# Finding the biaxial strain in the (11-20) plane at which InFe2Rh3 (P-3m1) reaches a target in-plane stress

The question is at which biaxial strain in the (11-20) plane the in-plane stress of InFe2Rh3 (P-3m1) reaches 2.790 GPa, within 0.300 GPa. This can be answered with calculations using PBEsol in VASP. Of all the settings one might want, only -1, -0.5, +0.5 and +1 % can actually be computed.

The first run, at −0.5 %, gives −1.601 GPa. So far the result is too low, and because more stretching needs more tensile stress, the search moves to +0.5 %. That run gives 1.486 GPa. Drawing a straight line through the last two points puts the target near +0.92 %. I used +1 %, the closest available setting, and got 2.850 GPa. This result is close enough to 2.790 GPa, and the search ends after three runs.

The full list of runs, in the order they were carried out, is below.

\begin{tabular}{lr}
\hline
strain (\%) & in-plane stress (GPa) \\
\hline
-0.5 & -1.601 \\
0.5 & 1.486 \\
1 & 2.850 \\
\hline
\end{tabular}